The task is to find a crystal with a band gap of 3.277 eV, within 0.100 eV. There are 11 crystals of 5 elements to choose from. We calculate them one by one with r2SCAN in the unnamed plane-wave code.

The table shows the formation energy for each candidate. These values come from earlier calculations.

| candidate | formation energy (eV/atom) |
|---|---|
| GaAg2BTeSe3 (P1) | −0.27 |
| Ga2CuAgTe2Se2 (C2) | −0.42 |
| CsLiTaNbO6 (R3m) | −2.64 |
| MgTiGeSnO6 (R3) | −2.26 |
| SrCaTiSnO6 (Pmm2) | −2.91 |
| Sc3ZnGaCdO8 (R3m) | −2.82 |
| Al2GaCd3Sb3Te3 (Cm) | −0.39 |
| CdCu2SnSeS3 (Cm) | −0.52 |
| YScTaNbO8 (P2) | −3.45 |
| Si4Ge4SnPbC2 (Cm) | 0.42 |
| MgZnSiGeP4 (I-4) | −0.39 |

Earlier results hold a useful hint for crystals of 5 elements. Those with a higher formation energy tend to have a smaller band gap. So the formation energy guides the search.

First we calculate SrCaTiSnO6. Its band gap is 3.607 eV. Too high. We need a higher formation energy, so we take CsLiTaNbO6 (−2.64 eV/atom). It gives 3.253 eV. That is close enough. CsLiTaNbO6 gives 3.253 eV, which matches the target of 3.277 eV.